This page records a search for the thickness of a film with (0001) faces at which the electron affinity of AlN (P6_3/mmc) comes to 2.054 eV, with a tolerance of 0.010 eV. All runs use PBE in VASP 6.6.1. Only the settings 6.3, 10.4, 14.6 and 18.8 Å are available for runs.

The first run, at 18.8 Å, gives 1.945 eV.
With the first run at the end of the available range and its result too low, the search can only move one way. Next is 14.6 Å, which gives 1.982 eV.
That was a move in the right direction, though not far enough, so we go on to 10.4 Å, which gives 2.059 eV.
That is within the tolerance, and the search is complete.